This part searches for a value of the biaxial strain in the (001) plane that brings the density of AuCl3 (P2_1/c) to 4.595 g/cm³. Results within 0.005 g/cm³ count as a match. The method is MACE-MPA-0+D3(BJ), and the program is MACE 0.3.16. We were limited to runs at 0, +1, +2 and +3 %.

I started at +1 %. This gives 4.633 g/cm³.

So far the result is too high. Since stretching a crystal usually lowers its density, the next setting should be +2 %. The run with +2 % gives 4.604 g/cm³.

The last step was in the right direction. More of the same change is needed. The run at +3 % gives 4.578 g/cm³.

The target of 4.595 g/cm³ cannot be met with the available settings. It lies between the results of the neighbours +2 % and +3 %. Both results are outside the tolerance. The nearest is +2 %, at 4.604 g/cm³. The target would be reached at about +2.3 % on a straight line between them.